Target: an effective hole mass of 1.29 mₑ, within 0.10 mₑ. Candidates: 13 crystals that contain indium. Each is calculated in turn with LAK in VASP. Geometries were not relaxed here. They were taken from a relaxation with PBE.

Known minimum direct gap, taken from earlier calculations, per candidate:

\begin{tabular}{lr}
\hline
candidate & minimum direct gap (eV) \\
\hline
InB3O6 (C2) & 4.2 \\
Sc2Al3InN6 (C2/m) & 2.9 \\
AlInCu2O4 (P2/m) & 1.5 \\
Y3Sc4InN8 (Pm) & 1.1 \\
Ga4InAs5 (R3m) & 0.6 \\
InCu2BiO4 (P2/m) & 2.0 \\
ScAl2InN4 (I-4) & 3.5 \\
CaIn2AsP (P6\_3mc) & 1.0 \\
Al2Ga2InAs5 (Cm) & 1.4 \\
Al4In4P7N (Cm) & 0.5 \\
Al2InSbAs2 (Cm) & 1.4 \\
YScInN3 (P-3m1) & 1.6 \\
Al3InO6 (Cm) & 3.5 \\
\hline
\end{tabular}

Trend for crystals that contain indium: larger minimum direct gap, mostly larger effective hole mass. Used to guide the search.

The first candidate is Y3Sc4InN8. Its effective hole mass is 0.49 mₑ. Too low, so the search moves to a larger minimum direct gap. InCu2BiO4 has 2.0 eV and gives 1.23 mₑ. This is the crystal searched for. The search ends.